Among 11 crystals with the rock-salt structure, a crystal with a maximum zone-centre phonon frequency without LO shift of 235.6 cm⁻¹, within 8.0 cm⁻¹, is sought. Each maximum zone-centre phonon frequency without LO shift comes from a PBEsol calculation in GPAW 26.7.0, done one candidate after another. For the candidates, earlier calculations provide the volume per atom listed here.

| candidate | volume per atom (Å³) |
|---|---|
| KF | 18.606 |
| LaO | 16.565 |
| HfSi | 18.694 |
| LuSe | 21.404 |
| CrN | 8.354 |
| TiC | 9.924 |
| HfGe | 19.459 |
| CuO | 9.186 |
| CdTe | 26.799 |
| VO | 8.903 |
| LuN | 13.018 |

Guiding the choice here is a trend from earlier results for crystals with the rock-salt structure, in which a larger volume per atom mostly comes with a lower maximum zone-centre phonon frequency without LO shift. CdTe is the first candidate. Its maximum zone-centre phonon frequency without LO shift is 86.1 cm⁻¹. Too low. Next comes HfSi, whose volume per atom is smaller at 18.694 Å³, and it gives 350.4 cm⁻¹. Using a straight line through the last two results, the target volume per atom is about 22.214 Å³. Among the remaining candidates LuSe is closest, at 21.404 Å³, and yields 191.9 cm⁻¹. Drawing a straight line through the last two results points to a volume per atom of about 20.657 Å³. HfGe, with 19.459 Å³, is nearest among those left and gives 228.7 cm⁻¹. This matches the target of 235.6 cm⁻¹ within the tolerance, and after four runs the crystal sought has been found.